Finding a target volume per atom among crystals that contain zinc

Goal: which of 13 crystals that contain zinc has a volume per atom of 28.20 Å³, within 0.90 Å³? Volume per atom calculated one candidate at a time, with CHGNet 0.3.0 in the chgnet package. Candidates and their mean atomic mass, known in advance:

```
candidate     structure  mean atomic mass (u)
Cu2ZnSnS4           I-4                    55
Zn2SeS            P-4m2                    60
ZnCdCo4O8         F-43m                    39
ZnNiO2             R-3m                    39
SrZn2Sb2          P-3m1                    92
ZnAlGaO4            R3m                    32
ZnIn            WC type                    90
ZnCdHg2Te4        P-42m                   136
ZnCdTe2            P3m1                   108
ZnO         zinc blende                    41
ZnCoO2               Cm                    39
Zn13Fe             C2/m                    65
ZnSiN2           Pna2_1                    30
```

Earlier results on crystals that contain zinc: mean atomic mass and volume per atom mostly rise together. A higher mean atomic mass usually means a larger volume per atom. This guides which candidate to try.

First candidate: Cu2ZnSnS4. Volume per atom: 20.36 Å³.

Too low a result points to a higher mean atomic mass, and SrZn2Sb2, at 92 u, is calculated next, yielding 27.95 Å³.

That matches the target of 28.20 Å³. This is the crystal we looked for.